Target: a density of states near the Fermi level of 0.325 states/eV per atom, within 0.040 states/eV per atom. Candidates: 10 crystals of two elements. Method: PBEsol in VASP, one candidate per run.

Earlier calculations give the volume per atom of each candidate:

| candidate | structure | volume per atom (Å³) |
|---|---|---|
| CoAs2 | Pnnm | 15.030 |
| TaRu2 | P6_422 | 14.995 |
| Zn3Ga2 | R-3m | 16.454 |
| Hg2F | CdI2 type | 18.288 |
| TaMn | Cmmm | 14.171 |
| MnCd2 | P4/mmm | 21.098 |
| HfN | WC type | 11.642 |
| ReGe | P2_13 | 14.581 |
| Ru2Si | P6_3/mmc | 13.018 |
| Co4Rh | I4/mmm | 11.140 |

For crystals of two elements, earlier results link a larger volume per atom to a lower density of states near the Fermi level in most cases. Candidates are chosen with this in mind.

The calculation for Ru2Si comes first and yields 1.312 states/eV per atom. The value is too high. The candidate Hg2F has a larger volume per atom, 18.288 Å³, and its result is 0.249 states/eV per atom. Below target, so the next candidate is Zn3Ga2, with a smaller volume per atom of 16.454 Å³. It gives 0.357 states/eV per atom. With this result inside the tolerance, the crystal is identified and the search is complete after three runs.